The target is a band gap of 0.705 eV for PbTe (rock salt), with a tolerance of 0.004 eV. We vary the biaxial strain in the (001) plane and compute each setting with PBEsol in VASP 6.6.1. We restrict the calculations to the settings -3, -1.5, 0, +1.5 and +3 %, since the setup admits no others.

At 0 %, the first calculation yields 0.650 eV. Too low. A single run gives no direction, so we add a run at -3 %, which yields 0.446 eV. From a linear estimate through the last two points, the target lies at about +0.8 %. At the nearest setting, +1.5 %, we find 0.697 eV. The last step goes the right way but not far enough, so we continue to +3 %. It gives 0.716 eV. Between the adjacent settings +1.5 % and +3 % the result passes the target of 0.705 eV, but neither value is close enough. The best available is +1.5 %, which gives 0.697 eV. A linear estimate puts the target at about +2.1 %.